The question is at which strain along [001] under uniaxial stress the density of Hf4Ni7Ge6 (Im-3m) reaches 10.826 g/cm³, within 0.006 g/cm³, and PBEsol calculations in GPAW 26.7.0 are used to find it. Runs are only possible at -0.8, 0, +0.8 and +1.6 %, so the answer has to come from one of those settings.

At +1.6 %, the first result is 10.781 g/cm³. The value so far is too low, and since stretching a crystal usually lowers its density, the next setting to try is +0.8 %, which gives 10.809 g/cm³.

Drawing a straight line through the two most recent points puts the target near +0.31 %, so the next run is at 0 %, the closest setting available, and it yields 10.837 g/cm³. No available setting hits the target. The neighbouring settings 0 % and +0.8 % bracket 10.826 g/cm³, yet both miss it by more than the tolerance, with 0 % coming closest at 10.837 g/cm³. Interpolating linearly between them puts the target at roughly +0.31 %.